# Finding the pressure that gives TiRu (CsCl type) a chosen density

The task is to find the pressure at which TiRu (CsCl type) has a density of 9.067 g/cm³, within 0.010 g/cm³. The calculations use LDA in VASP 6.6.1. Results can be obtained at 0, 1.5, 3 and 4.5 GPa only.

The search begins at 0 GPa, which gives 8.945 g/cm³. So far the value is too low. It is known that pressure raises the density. This points to 3 GPa as the next setting. The result is 9.049 g/cm³. The value moved the right way but is still short of the target. Going on to 4.5 GPa gives 9.100 g/cm³. No setting meets the target. The target 9.067 g/cm³ falls between the results for 3 GPa and 4.5 GPa, which are neighbours. Both miss the tolerance. The nearer one is 3 GPa, at 9.049 g/cm³. Linear interpolation gives about 3.5 GPa.